Out of 14 crystals that contain nitrogen, one is sought whose effective hole mass equals 2.19 mₑ within 0.05 mₑ. The effective hole mass is computed candidate by candidate with PBE in VASP.

The starting point is the band gap of each candidate, taken from earlier calculations. The table lists them.

<table>
<tr><th>candidate</th><th>structure</th><th>band gap (eV)</th></tr>
<tr><td>Zr3Si3N8</td><td>C2</td><td>1.6</td></tr>
<tr><td>Sc5GaN6</td><td>P-6m2</td><td>1.0</td></tr>
<tr><td>ScAl2GaN4</td><td>Cm</td><td>2.9</td></tr>
<tr><td>YSc9Ga2N12</td><td>C2/m</td><td>0.4</td></tr>
<tr><td>ScGa3In2N6</td><td>Cm</td><td>1.0</td></tr>
<tr><td>RbNbN2</td><td>R-3m</td><td>0.8</td></tr>
<tr><td>HfSi5N8</td><td>R-3m</td><td>1.9</td></tr>
<tr><td>TiCdSbN</td><td>P3m1</td><td>0.4</td></tr>
<tr><td>BN</td><td>wurtzite</td><td>5.2</td></tr>
<tr><td>MgGeN2</td><td>Pna2_1</td><td>2.6</td></tr>
<tr><td>YSc2In2N5</td><td>Cm</td><td>1.2</td></tr>
<tr><td>La3Si2N3O4</td><td>I-4m2</td><td>1.2</td></tr>
<tr><td>Y3SiBrN4</td><td>P-43m</td><td>1.9</td></tr>
<tr><td>Ga2InN3</td><td>R3</td><td>0.7</td></tr>
</table>

Among crystals that contain nitrogen, the band gap and the effective hole mass mostly rise together, according to earlier results. The search uses this relation.

1. The calculation begins with Y3SiBrN4 and yields 1.28 mₑ.
2. The result is below the target. Moving to a larger band gap leads to ScAl2GaN4, whose band gap is 2.9 eV. The calculation gives 2.22 mₑ.

It meets the target of 2.19 mₑ within the tolerance. The search ends after two runs.